The question is which thickness of a film with (110) faces gives KCl (CsCl type) a band gap of 5.129 eV, within 0.006 eV. It is answered by calculations with r2SCAN, carried out in GPAW. Calculations are available only at the following settings: 7.9, 10.6, 13.2 and 15.9 Å.

Starting at 7.9 Å, the result is 5.005 eV. The first run was made at a setting at one end of the range, and its value was too low, so only settings on one side remain. The next run therefore uses 13.2 Å, which gives 5.112 eV. The step was in the right direction but fell short. A run further on, at 15.9 Å, yields 5.132 eV. This is within the tolerance, and the search ends after three runs.